Searching films with (111) faces for one with a wanted surface energy

Finding which of the 10 films with (111) faces has a surface energy of 0.649 J/m², within 0.070 J/m², meant calculating the candidates one after the other, which I did with PBEsol in VASP. For each candidate, the mean nearest-neighbour distance is known from earlier calculations. Here they are:

| candidate | crystal structure | film | mean nearest-neighbour distance (Å) |
|---|---|---|---|
| NiAu3(111) | Cu3Au type | 4.6 Å | 2.6512 |
| PtSn2(111) | fluorite | 14.9 Å | 2.7635 |
| Fe3W(111) | Cu3Au type | 6.2 Å | 2.4876 |
| Mg2Ge(111) | antifluorite | 11.0 Å | 2.7157 |
| Fe3Ni(111) | Cu3Au type | 4.1 Å | 2.4567 |
| Fe3Pt(111) | Cu3Au type | 8.5 Å | 2.5665 |
| Cu(111) | fcc | 10.3 Å | 2.5129 |
| LuPd3(111) | Cu3Au type | 4.6 Å | 2.7597 |
| Ni2Si(111) | antifluorite | 9.1 Å | 2.2446 |
| MnPt3(111) | Cu3Au type | 4.5 Å | 2.6930 |

Among films with (111) faces, a larger mean nearest-neighbour distance has mostly gone with a lower surface energy in earlier results, which helped decide which candidate to try.

1. The first candidate was Fe3Ni(111), with a surface energy of 2.518 J/m².
2. To bring the value down, the next candidate needed a larger mean nearest-neighbour distance, so I took PtSn2(111) (2.7635 Å), which gave 0.659 J/m².

That makes this crystal the one being looked for, and the search stops here.